Here 14 crystals of three elements are searched for a band gap of 2.818 eV, within 0.200 eV, with one candidate at a time calculated by HISS in the unnamed plane-wave code. The structures used here had been relaxed beforehand with r2SCAN. For every candidate the mean atomic mass is already known, as listed below.

| candidate | mean atomic mass (u) |
|---|---|
| In2Ni3Au (P6/mmm) | 100 |
| AlCuS2 (I-42d) | 39 |
| Sr2TiO4 (I4/mmm) | 41 |
| TiZnO3 (R-3) | 32 |
| NiAsO4 (I4_1md) | 33 |
| Al6Sb5P (Pmm2) | 67 |
| NiWSe4 (P2/c) | 93 |
| In3Ni2Cu (Cmmm) | 88 |
| Ga2Co3Sn2 (Immm) | 79 |
| SrTiO3 (R-3) | 37 |
| Ag3PS4 (I-42m) | 60 |
| Cu2SiS3 (Cmc2_1) | 42 |
| BaRu2As2 (I4/mmm) | 98 |
| La3ZrO (Pm-3m) | 105 |

Among crystals of three elements, a higher mean atomic mass has mostly gone with a smaller band gap in earlier results, and this guides the search. Calculated first, TiZnO3 gives 5.532 eV. That is too high, so a crystal with a higher mean atomic mass comes next: Ag3PS4, whose mean atomic mass is 60 u. It gives 2.712 eV. The crystal thus meets the target within the tolerance, and the search ended.